Among 14 crystals of space group Pmmm, one with a mean nearest-neighbour distance of 2.57 Å, within 0.02 Å, is sought. Candidates are calculated one at a time with PET-OMat-S in UPET 0.3.1.

Already available for each candidate is its mean atomic mass, as follows.

```
candidate    mean atomic mass (u)
HfCoSi2                     73.40
YSc2GaN4                    38.07
Ti2TaRuSi4                  61.26
ScAlIn2N4                   44.70
TiNbCu2                     66.97
Co2Ni3Pt3                  109.90
Re7W                       185.91
Ti3TaSi2Ge2                 65.75
Ta3As5                     114.68
Mn3CoNi8                    57.77
Hf2TiRuN4                   70.24
AlFeNiIr                    83.44
FeCoPd2                     81.90
SiGeSn2Te8                 113.24
```

Within crystals of space group Pmmm, mean atomic mass and mean nearest-neighbour distance mostly rise together in earlier results, with a higher mean atomic mass giving a larger mean nearest-neighbour distance. This guides which candidate comes next. YSc2GaN4 comes first. Its mean nearest-neighbour distance is 2.23 Å. That is too low, so a crystal with a higher mean atomic mass comes next: Co2Ni3Pt3, with 109.90 u. It gives 2.57 Å. This crystal meets the target within the tolerance, which ends the search.